### The band gap of crystals that contain fluorine: a screening for a specified value

Calculations with LDA in FLEUR MaX-R8.1 are used to find which of 11 crystals that contain fluorine has a band gap of 6.24 eV to within 0.20 eV, treating one candidate at a time. The geometries were not optimized with the present method. They had been relaxed with PBEsol in advance.

Values of mean atomic mass, already available for each candidate, are as follows.

```
candidate,mean atomic mass (u)
K2ClF (P4/mmm),33
LaPrCF (R3m),78
BaCdSbF (P4/nmm),98
RbF (rock salt),52
TiNF (half-Heusler),27
Li2ClF (P4/mmm),17
LuOF (R-3m),70
ScF3 (R-3c),25
LiZnAlF6 (P312),24
NbPF (Cmmm),48
LaSF (P4/nmm),63
```

The choice of the next candidate is guided by earlier results for crystals that contain fluorine, in which a higher mean atomic mass is mostly accompanied by a smaller band gap.

For LiZnAlF6, the first candidate, the result is 5.60 eV. Since the value falls short of the target, the next candidate should have a lower mean atomic mass. The calculation for Li2ClF, whose mean atomic mass is 17 u, gives 6.15 eV. This lies within the tolerance, and the crystal is accordingly the one being looked for.